## Setting the band gap of BN (P-6m2) by adjusting the number of layers

At which number of layers does BN (P-6m2) attain a band gap of 4.55 eV within 0.02 eV? I address this question with LDA in Quantum ESPRESSO 7.5. All structures were relaxed with rev-vdW-DF2 prior to the calculations reported here. Calculations were feasible at 1, 2, 3 and 4 layers and at no other setting.

At 2 layers, the first calculation yields 4.30 eV. The value so far falls short of the target. To find the right direction, I make a second run at 3 layers and find 4.24 eV. I reverse direction and go to 1 layer, because the last step went the wrong way. It gives 4.55 eV. The result agrees with 4.55 eV within the tolerance, which concluded the search. In total I made three runs.